## Screening crystals of three elements by effective electron mass

The aim is to find, among 9 crystals of three elements, a crystal whose effective electron mass is 0.504 mₑ within 0.020 mₑ. We calculate one candidate after another, using PBEsol in GPAW 26.7.0. For each candidate, the band gap is available from previous calculations and is listed below.

| candidate | structure | band gap (eV) |
|---|---|---|
| Pb2OF5 | C2/m | 0.95 |
| RbBiS2 | R-3m | 1.28 |
| Cd2PbTe3 | P3m1 | 0.96 |
| SnSiO4 | P321 | 2.26 |
| KAlSi | half-Heusler | 0.30 |
| Ba4Cl3F5 | Pm | 5.60 |
| HfPdGe | half-Heusler | 0.59 |
| Na3GaF6 | Fm-3m | 5.34 |
| NaTlO2 | R-3m | 0.70 |

Earlier results for crystals of three elements show that those with a larger band gap mostly have a larger effective electron mass, and we use this to guide the choice.

Our first choice is Ba4Cl3F5. Its effective electron mass is 0.722 mₑ.

That is too high, so next comes a crystal with a smaller band gap: SnSiO4, whose band gap is 2.26 eV. It gives 0.499 mₑ.

So this is the crystal in question, and no further candidates need to be checked.